Search among crystals that contain bromine for a wanted maximum zone-centre phonon frequency without LO shift

This search went through 12 crystals that contain bromine to find one with a maximum zone-centre phonon frequency without LO shift of 600 cm⁻¹, within 20 cm⁻¹, with the maximum zone-centre phonon frequency without LO shift obtained for each candidate in turn from r2SCAN calculations in VASP 6.6.1.

The mean atomic mass of each candidate was already known and is listed below.

| candidate | structure | mean atomic mass (u) |
|---|---|---|
| SrBr2 | rutile | 82.48 |
| RbPbBr3 | cubic perovskite | 106.48 |
| K2PtI3Br | Amm2 | 104.84 |
| KBr | rock salt | 59.50 |
| BeBr2 | P3_121 | 56.27 |
| CsKBr2 | P-3m1 | 82.95 |
| CaBr2 | Pnnm | 66.63 |
| BaPbPBr | Pmm2 | 113.85 |
| InP2BrO4 | P4/mmm | 40.08 |
| KAs4BrO6 | P6/mmm | 42.89 |
| RbSnBr3 | cubic perovskite | 88.78 |
| Sc3C2Br | P-3m1 | 39.80 |

For crystals that contain bromine, earlier results had shown that the mean atomic mass and the maximum zone-centre phonon frequency without LO shift mostly moved in opposite directions, with a higher mean atomic mass giving a lower maximum zone-centre phonon frequency without LO shift. We relied on this when choosing.

CaBr2 was taken first, and its maximum zone-centre phonon frequency without LO shift came out at 211 cm⁻¹.

Because the last result was too low, Sc3C2Br, with a lower mean atomic mass of 39.80 u, was calculated next and gave 614 cm⁻¹.

This crystal met the requirement, and no further candidates were checked.